Determination of the biaxial strain in the (0001) plane at which ZnS (wurtzite) attains a target density

The question addressed here was at which biaxial strain in the (0001) plane the density of ZnS (wurtzite) would equal 4.06 g/cm³ to within 0.01 g/cm³. It was answered with PBE calculations in GPAW. The grid of settings comprised -2.4, -1.6, -0.8 and 0 % only.

Starting at 0 %, we obtained 4.02 g/cm³. The result was too low. It is known that stretching a crystal usually lowers its density. The search therefore moved to −0.8 %, and this run gave 4.06 g/cm³. This agreed with the target of 4.06 g/cm³ within the tolerance, and no more runs were needed after two runs.